# Which of the crystals that contain indium has the wanted band gap

I want to find which of 11 crystals that contain indium has a band gap of 2.3 eV, within 0.1 eV. I calculate the band gap one candidate at a time with HSE06 in the unnamed code. The crystal structures were relaxed beforehand with r2SCAN, not with the method used here. Each candidate is listed with its mean atomic mass, known beforehand.

| candidate | mean atomic mass (u) |
|---|---|
| In2Cu2Au (P3m1) | 111 |
| InTlS2 (I4/mcm) | 96 |
| Ga3In4AsP6 (Cm) | 66 |
| Al2In3N5 (I-4m2) | 47 |
| GaIn2Sb3 (I-4m2) | 111 |
| NbInO4 (P2/c) | 45 |
| Sc2InN3 (Immm) | 41 |
| In3Ru2Pb (Pmmm) | 126 |
| In2O3 (P-4m2) | 56 |
| In4GeSb2S (I-42m) | 101 |
| SrMg2InGe (I4mm) | 65 |

I rely on a trend seen in earlier results for crystals that contain indium: those with a higher mean atomic mass mostly have a smaller band gap.

My first calculation is for In2Cu2Au. The result is 0.0 eV. The result is too low. Next is SrMg2InGe, whose mean atomic mass is lower at 65 u, and it gives 0.0 eV. Too low, so I move to a lower mean atomic mass and pick Sc2InN3 (41 u). The result is 2.3 eV. The result for Sc2InN3 is 2.3 eV, which meets the target. In total I made three runs.